Target: a mean nearest-neighbour distance of 2.53 Å (within 0.03 Å) among 10 crystals of four elements. Candidates are calculated one at a time with optB86b-vdW using VASP. Each candidate with its known mean atomic mass:

| candidate | structure | mean atomic mass (u) |
|---|---|---|
| Hf2Ti3CN4 | I4mm | 56.86 |
| GaTlTeSe | P-3m1 | 120.17 |
| Al4TeSeS2 | P3m1 | 47.33 |
| ReMoSe2S2 | P-6m2 | 84.04 |
| Li2AlRhO4 | P-3m1 | 25.97 |
| HfTi2MoC4 | P2/m | 52.28 |
| NaCNO | R3m | 16.25 |
| Ti3Co3Si2Pb | P-62m | 64.86 |
| TiCdSeO2 | P4/mmm | 54.25 |
| RbWAs2F | P4/mmm | 87.63 |

In earlier results for crystals of four elements, those whose mean atomic mass is higher mostly have a larger mean nearest-neighbour distance. The selection follows this rule, restricted to crystals of four elements.

Starting with Hf2Ti3CN4, the calculated mean nearest-neighbour distance is 2.12 Å.

Too low: the search moves to a higher mean atomic mass, choosing RbWAs2F (87.63 u). The result is 2.53 Å.

The search stops here, since this crystal meets the target. Total: two runs.